This memo sets out a search for the thickness of a film with (110) faces giving Si2N2O (Cmc2_1) an electron affinity of 3.017 eV within 0.006 eV, using PBE calculations in VASP. Only the settings 4.7, 9.4, 14.2 and 18.9 Å are available for calculation.

Starting at 4.7 Å, the value obtained is 3.468 eV. Because the first setting was at the edge of the range and its value was too high, the remaining settings all lie in one direction. 9.4 Å follows and returns 3.119 eV. Still short of the target, though moving towards it. At 14.2 Å, further on, the result is 3.036 eV. Moving the right way, but not far enough: the search continued to 18.9 Å, giving 3.020 eV. That is close enough to the target, and the search stops at this point.

All calculations referred to above are set out below in the order performed.

| thickness (Å) | electron affinity (eV) |
|---|---|
| 4.7 | 3.468 |
| 9.4 | 3.119 |
| 14.2 | 3.036 |
| 18.9 | 3.020 |